Goal: the biaxial strain in the (0001) plane where Mo2Te3Se (P3m1)'s density comes to 7.754 g/cm³, within 0.010 g/cm³. Calculations are done with CHGNet 0.3.0+D3(BJ) in the chgnet package. Runs are possible only at -1.5, -0.75, 0, +0.75 and +1.5 %.

Start at 0 %. The result is 7.814 g/cm³.
At this point the value is too high. The next setting follows from a known fact: stretching a crystal usually lowers its density. So we take +0.75 %. This gives 7.757 g/cm³.
The result is close enough to 7.754 g/cm³. The search ends after two runs.